This page records a search for the strain along [11-20] under uniaxial stress at which the minimum direct gap of GaSe (P6_3mc) comes to 1.38 eV, with a tolerance of 0.01 eV. All runs use r2SCAN+D3(BJ) in VASP 6.6.1. Only the settings -0.5, 0, +0.5 and +1 % are available for runs.

The first run, at 0 %, gives 1.42 eV.

That is too high, and a single run does not show which way to go, so a second run is made at +0.5 %. It gives 1.38 eV.

That is within the tolerance, and the search is complete.